The task: find which of 13 crystals that contain copper reaches a band gap of 2.23 eV, within 0.06 eV, calculating one candidate at a time with HSEsol in VASP. These calculations use structures previously relaxed with PBE+D3(BJ). The candidates and their known mean atomic mass are as follows:

| candidate | mean atomic mass (u) |
|---|---|
| GaCuBr4 (C2/m) | 75.48 |
| CuBiSbCl (P3m1) | 107.43 |
| CuSbPCl (P3m1) | 62.93 |
| CuTe2Cl (P2_1/c) | 88.55 |
| CuTe2Br (P2_1/c) | 99.66 |
| LaCuBi2Se5 (P3m1) | 112.81 |
| CuAgI2 (P2_1/m) | 106.30 |
| CuCl (wurtzite) | 49.50 |
| GaCuCl4 (C2/m) | 45.84 |
| CuTe2I (P2_1/c) | 111.41 |
| CuCl (I4_1/amd) | 49.50 |
| CuSbBr2F2 (Pmn2_1) | 63.85 |
| CuBiPCl (P3m1) | 84.74 |

For crystals that contain copper, earlier results link a higher mean atomic mass to lower values of band gap in most cases, which guides the choice of candidate.

Calculated first, CuSbPCl gives 0.96 eV. The value is too low, so GaCuCl4 is tried next for its lower mean atomic mass of 45.84 u. It gives 2.28 eV. That meets the target of 2.23 eV, and the search stops after two runs.